Finding a crystal with a given effective electron mass among crystals that contain titanium

Which of 10 crystals that contain titanium has an effective electron mass of 0.824 mₑ, within 0.030 mₑ? We calculate the effective electron mass for one candidate at a time, with PBEsol in GPAW 26.7.0. Before these calculations we relax all structures with r2SCAN.

Here is the minimum direct gap of each candidate, as known from earlier calculations.

```
candidate,structure,minimum direct gap (eV)
TiSiO4,P-3m1,3.283
Mg3Ti2ZnSi2O12,P1,3.476
TiRhAs,half-Heusler,1.687
BaTiS3,P3m1,0.794
SrTiAl2O6,P4/mmm,0.881
TiCdCu2Se4,I-42m,0.581
TiSnS4,I-4,1.147
Ti5SiN8,F-43m,0.362
BaCaTi2O6,P4/mmm,2.068
TiO2,P6_222,3.337
```

We draw on earlier results for crystals that contain titanium. In these, a larger minimum direct gap mostly means a larger effective electron mass. That steers the choice. SrTiAl2O6 goes first. It gives 0.881 mₑ. We need a lower value, so we move to a smaller minimum direct gap. BaTiS3 has 0.794 eV and gives 0.825 mₑ. This crystal meets the target. No further calculation is needed.